# Locating the biaxial strain in the (010) plane that yields a desired volume per atom for TaVO5 (P2_1/m)

At which biaxial strain in the (010) plane does the volume per atom of TaVO5 (P2_1/m) reach 13.4 Å³, within 0.1 Å³? We answer this with PBEsol calculations in VASP. Runs can be carried out only at -3, -1.5, 0, +1.5 and +3 %, with no intermediate settings.

The search begins at 0 %, with a result of 12.8 Å³. The value obtained so far is too low. It is known that stretching a crystal usually gives it more volume, so the search moves to +3 % and obtains 13.3 Å³. The result is close enough to the target of 13.4 Å³, so no further runs are needed.